The question addressed here is which biaxial strain in the (0001) plane gives CuScO2 (R-3m) a volume per atom of 13.748 Å³, to within 0.040 Å³. Runs are carried out with HSE06 in VASP. It should be borne in mind that the workflow permits runs at 0, +1.5, +3 and +4.5 % alone.

Run one is made at +3 % and gives 13.451 Å³. It is known that stretching a crystal usually gives it more volume. With the present value too low, the search therefore moves to +4.5 %, which returns 13.741 Å³. The result is within tolerance, which concludes the search.